We look among 10 crystals that contain calcium for one with an effective electron mass of 0.30 mₑ, within 0.02 mₑ. The effective electron mass is calculated for one candidate at a time, with r2SCAN in VASP.

The minimum direct gap of the candidates, from earlier calculations, is listed below.

| candidate | minimum direct gap (eV) |
|---|---|
| Ca4As2Se (P-6m2) | 0.6 |
| SrCaSn2O6 (Imm2) | 2.9 |
| Ba2Ca2BiPS (I4mm) | 0.7 |
| Ca2AuN (Heusler) | 0.8 |
| Ca2AsF (P-3m1) | 0.4 |
| CaMgAsBr (Pmm2) | 1.7 |
| BaCaAsI (Pmm2) | 1.3 |
| Ca2HfO4 (Pbam) | 4.4 |
| Ca2Cl2O (Cmmm) | 4.4 |
| CaZrPb2O6 (P4mm) | 2.1 |

In earlier results for crystals that contain calcium, a larger effective electron mass mostly comes with a larger minimum direct gap. Candidates are chosen with this in mind.

For Ba2Ca2BiPS, the first candidate, the effective electron mass is 0.26 mₑ.

Below the target, the search moves to a larger minimum direct gap and takes Ca2AuN (0.8 eV). This gives 0.17 mₑ.

Ca2AuN breaks the rule of thumb. Its result lies further from the target. Other factors besides minimum direct gap matter. The search continues. Since the value is too low, we try CaMgAsBr. Its minimum direct gap of 1.7 eV is larger. The result is 0.23 mₑ.

The last two results suggest, by a linear estimate, a minimum direct gap of about 2.7 eV. SrCaSn2O6 is closest among those left, at 2.9 eV. It yields 0.36 mₑ.

A straight line through the last two results puts the target at a minimum direct gap of about 2.3 eV. Of the remaining candidates, CaZrPb2O6 comes nearest, at 2.1 eV. It gives 0.29 mₑ.

This crystal is the one sought, and the search stops.